**Finding the pressure at which InCu2Ag (F-43m) attains a chosen change in volume per atom**

At what pressure does InCu2Ag (F-43m) reach a change in volume per atom of −3.3 %, within 0.2 %? I addressed this with a series of PET-MAD-S 1.6 calculations in UPET. Calculations can be carried out only at the following settings: 2, 4, 6 and 8 GPa.

The first run, at 6 GPa, gave −4.9 %. The result is too low, but one point cannot show the direction of change, so I added a run at 8 GPa. This gave −6.2 %.

A straight line through the last two runs reaches the target at about 3.5 GPa. The nearest available setting is 4 GPa, which gave −3.4 %. This lies within the tolerance around the target of −3.3 %, so I ended the search after three runs.

Below, each of the runs described above appears in the order in which I performed it.

| pressure (GPa) | change in volume (%) |
|---|---|
| 6 | −4.9 |
| 8 | −6.2 |
| 4 | −3.4 |